The question here is which share of Ge replaced by Hf gives SiGe2SnO8 (Imm2) a mean nearest-neighbour distance of 1.849 Å, within 0.003 Å. It is answered by a series of PBEsol calculations in VASP. Calculations are available only at the settings 0, 25, 50, 75 and 100 %.

At 50 %, the first calculation yields 1.865 Å.

A second point is needed, as the value is too high but one run cannot show which way to go. At 0 %, the result is 1.849 Å.

That result is within the tolerance, and the search is complete after two runs.